This search finds the biaxial strain in its plane that gives Bi2Te2Se (single layer) a band gap of 0.79 eV, within 0.01 eV. Each run is a PBE calculation in GPAW. No setting other than 0, +1, +2 and +3 % can be run.

A first calculation at 0 % returns 1.01 eV. Starting from an end of the range gave a value that was too high. All remaining settings lie on one side, and +1 % is next. The result is 0.93 eV. Drawing a straight line through the last two points puts the target near +2.8 %. At +3 %, the nearest available setting, the value is 0.79 eV. The value falls within the tolerance, and no further runs are needed.